We calculate the band gap of Ga2InP3 (R3) with HSE06@PBE in GPAW 26.7.0 at several values of the pressure, and stop when it reaches 1.82 eV within 0.01 eV. We relax the crystal structures with PBE before these calculations. We restrict the search to 0, 1.5, 3 and 4.5 GPa, since the setup allows runs at these settings only.

The first run, at 0 GPa, gives 1.53 eV. Because the first run starts at the end of the available range and falls short of the target, the search continues only on the remaining side. Setting 3 GPa follows and yields 1.73 eV.

By a linear estimate, the target lies at about 4.4 GPa. The run at 4.5 GPa, the nearest available setting, gives 1.82 eV. The value is close enough to 1.82 eV, so no further runs follow.